The aim is to find, among 12 films that contain cadmium, a crystal whose ionisation energy is 5.68 eV to within 0.04 eV. Each candidate is calculated in turn with WC using GPAW 26.7.0. These calculations start from structures that had already been relaxed with r2SCAN. Earlier calculations already give the band gap for every candidate, as listed here:

| candidate | crystal structure | film | band gap (eV) |
|---|---|---|---|
| CdF2(111) | fluorite | 6.2 Å | 3.22 |
| Cd2TeSe(100) | P4/nmm | 8.3 Å | 0.98 |
| CdPbAsP(010) | Cc | 12.9 Å | 0.27 |
| Cd3TeSeS(100) | Imm2 | 8.7 Å | 1.14 |
| CdSe(10-10) | wurtzite | 15.2 Å | 0.97 |
| ZnCdSe2(11-20) | R3m | 4.1 Å | 2.32 |
| Cd2PCl(11-20) | R3m | 4.3 Å | 1.99 |
| ZnCdTeSe(11-20) | R3m | 8.6 Å | 1.44 |
| Mg3Zn2CdTe6(10-10) | P31m | 20.1 Å | 1.65 |
| CdPb2S3(100) | Immm | 8.0 Å | 1.30 |
| ZnCd2SeS2(100) | I-4m2 | 8.1 Å | 1.47 |
| CdSiTeC(11-20) | R3m | 7.8 Å | 0.71 |

Among films that contain cadmium, earlier results indicate that a larger band gap usually goes with a higher ionisation energy. That trend is used to guide the search.

1. Starting with ZnCdTeSe(11-20), the calculation gives 5.49 eV.
2. As the result lies below the target, the search continues with Mg3Zn2CdTe6(10-10), where the band gap is larger at 1.65 eV, and obtains 5.51 eV.
3. Being too low, this calls for a candidate with a band gap that is larger. Cd2PCl(11-20), at 1.99 eV, gives 5.65 eV.

That matches the target of 5.68 eV, and the search ends after three runs.